The aim was an electron–phonon coupling constant of 0.301 for Al (fcc), with a tolerance of 0.008, reached by varying the pressure. All runs were done in the unnamed plane-wave code at the PBEsol level. Runs were available for 0, 5, 10, 15 and 20 GPa, and only for these.

The first run, at 0 GPa, gave 0.407. The first run used a setting at one end of the range and gave a value that was too high. The search therefore moved to the only side left and tried 10 GPa, which gave 0.302. With this the target of 0.301 was met within the tolerance, and the search stopped.